Using revPBE in SIESTA, we look for the biaxial strain in the (010) plane at which the mean nearest-neighbour distance of TiO2 (P2_1/c) equals 1.9221 Å to within 0.0008 Å. Keep in mind that calculations are available only at -1.5, -1, -0.5 and 0 %, so the answer has to be one of these settings.

We start at 0 % and obtain 1.9117 Å. A value that is too low at an extreme setting leaves only one direction open. Accordingly, -1 % was examined next, and it gave 1.9219 Å. The target is met within the tolerance, and the search is complete.